## Which value of the biaxial strain in the (001) plane brings GaInP2 (P-4m2) to the wanted minimum direct gap

I wanted to find the biaxial strain in the (001) plane at which GaInP2 (P-4m2) has a minimum direct gap of 1.284 eV (tolerance 0.040 eV), so I ran GPAW with HSE06@PBE at several settings. The structures themselves come from an earlier relaxation with PBE. Any run I do has to be at one of -1.5, 0, +1.5 and +3 %, as no other settings are possible.

Starting at 0 %, I got a value of 1.482 eV. Since the value was too high and one run says nothing about the direction, I checked -1.5 % too and found 1.556 eV. Following a straight line through the last two results, I expected the target near +4.0 %. So I tried +3 %, the nearest setting, and got 1.202 eV. A linear estimate from the two latest runs gives about +2.0 %. The nearest available setting is +1.5 %, and there the result was 1.401 eV. I could not find a setting within the tolerance. The target, 1.284 eV, lies between what I got for +1.5 % and for +3 %, which are next to each other in the list. +3 % is closer, with 1.202 eV, and linear interpolation suggests the target would be reached near +2.4 %.